The lattice parameter a of IrO2 (rutile) depends on the share of O replaced by C. We look for the share of O replaced by C at which it equals 4.480 Å, within 0.002 Å. All runs use PBEsol in the unnamed plane-wave code. The allowed settings are 0, 3.12, 6.25 and 12.5 %, and no others.

Step 1: run at 12.5 %. The value is 4.515 Å.

The first setting lies at the end of the range. Its value is too high. So the search continues on the one side that is left, with 6.25 %. This gives 4.490 Å.

A linear estimate from the last two runs gives about 3.8 %. The nearest setting we can use is 3.12 %. There the value is 4.480 Å.

That is close enough to 4.480 Å. No further run is needed.